**Finding the share of Si replaced by Ge that gives W2MoSi6 (C222) a chosen mean nearest-neighbour distance**

In this part I wanted to find out at which share of Si replaced by Ge the mean nearest-neighbour distance of W2MoSi6 (C222) reaches 2.5729 Å, within 0.0060 Å. To answer this I ran calculations with PET-MAD-S 1.6+D3(BJ) in UPET 0.3.1. The settings available to me were 0, 33.3, 50, 83.3 and 100 %, and no others.

I started at 50 % and got 2.5837 Å. Since the result was too high and a single run did not show the direction, I ran a second calculation at 0 %, which gave 2.5435 Å. From a linear estimate based on the last two runs, the target should be at about 37 %. I ran the closest available setting, 33.3 %, and got 2.5531 Å. So the search ended here. The settings 33.3 % and 50 % are next to each other, and their results bracket 2.5729 Å without either being close enough. I report 50 % as the closest, with 2.5837 Å. Drawing a straight line between the two results, I estimate that the target would be reached at about 44 %.